This section seeks the shear strain between [110] and [001] at which Ge (diamond) attains a mean nearest-neighbour distance of 2.4439 Å, to within 0.0010 Å, using PBEsol as implemented in the unnamed code. Calculations are available only at 0, +1.2, +2.4 and +3.6 %, so the answer can be given only in terms of these settings.

The first run, at 0 %, gives 2.4577 Å. The opening run used a setting at the limit of the range, and its value turned out to be too high. This left only one side of the range open, so the search moved on to +2.4 %, where the value was 2.4461 Å. The last step went in the right direction but not far enough, so the next run is made further on, at +3.6 %, giving 2.4409 Å. The search ends without a setting that meets the tolerance. The target of 2.4439 Å lies between the results at the neighbouring settings +2.4 % and +3.6 %, yet neither comes close enough, the nearer being +2.4 % with 2.4461 Å. A straight line between the two results would reach the target at about +2.9 %.